At what biaxial strain in the (0001) plane is the in-plane stress of Si3Sn (P3m1) equal to 3.289 GPa, within 0.400 GPa? We answer with r2SCAN runs in VASP. The available settings are limited to -2, -1, +1 and +2 %.

At -2 %, the first run gives -3.998 GPa.

With the value too low and given that more stretching needs more tensile stress, the search moves to +1 %. Result: 1.806 GPa.

A straight line through the last two runs reaches the target at about +1.8 %. The nearest available setting is +2 %, which gives 3.458 GPa.

This matches 3.289 GPa within the tolerance, which ends the search.